### Among crystals of space group P4/mmm, a crystal with the wanted longitudinal speed of sound

Goal: find, among 13 crystals of space group P4/mmm, a crystal whose longitudinal speed of sound is 6.034 km/s give or take 0.100 km/s. Method: MACE-MPA-0, code: MACE 0.3.16, one crystal per run.

The following table collects the mean nearest-neighbour distance of the candidates from earlier calculations.

```
candidate  mean nearest-neighbour distance (Å)
TaNbW2                                    2.81
Zn2SO                                     2.33
AlInSe2                                   2.86
BaSnSO2                                   2.40
ScAlIn2O6                                 2.07
GaAu5P                                    2.72
RbMg4As2P                                 2.78
GaCo4Ru3                                  2.57
CuIr                                      2.66
WMoO6                                     1.93
NaEuGa6                                   3.02
KLaSn2O6                                  2.21
Co2AuSn                                   2.70
```

A useful guide for crystals of space group P4/mmm: in earlier results, a larger mean nearest-neighbour distance mostly came with a lower longitudinal speed of sound. We choose candidates with this in mind.

1. We begin with BaSnSO2 and obtain 4.862 km/s.
2. That is too low, so next we take a crystal with a smaller mean nearest-neighbour distance: ScAlIn2O6, whose mean nearest-neighbour distance is 2.07 Å. It gives 6.089 km/s.

ScAlIn2O6 gives 6.089 km/s, within tolerance. We needed two runs to find it.